**A screen of crystals of space group R3m by band gap**

The search covers 15 crystals of space group R3m, looking for a band gap of 4.691 eV with a tolerance of 0.200 eV. Each candidate is calculated separately with G0W0@PBE in VASP. The calculations rest on structures relaxed earlier with PBE+D3(BJ).

The mean atomic mass of each candidate is already known and listed below.

```
candidate  mean atomic mass (u)
WSe2                      113.9
Mg2PCl                     28.8
NaAsNF                     32.7
HgPbS2                    118.0
LiHO                        8.0
ScAsTe2Se                  90.8
LaYGeI2                   110.8
ScAlO3                     24.0
MgSiN2                     20.1
GaInTeS                    86.1
Mg2AsI                     62.6
MoAsF                      63.3
AgAsNF                     53.9
ZnSiN2                     30.4
LiYNCl                     36.3
```

Earlier results for crystals of space group R3m show that those with a higher mean atomic mass mostly have a smaller band gap, and this guides the choice of candidates.

Calculation starts with GaInTeS, whose band gap comes out at 0.532 eV. Since the result falls short of the target, the next choice is LiHO, whose mean atomic mass of 8.0 u is lower. It yields 7.850 eV. From a linear estimate, the target should correspond to a mean atomic mass of about 41.7 u. Next is LiYNCl, whose mean atomic mass of 36.3 u is nearest to that, giving 4.752 eV. This crystal meets the target of 4.691 eV, so the search ends after three runs.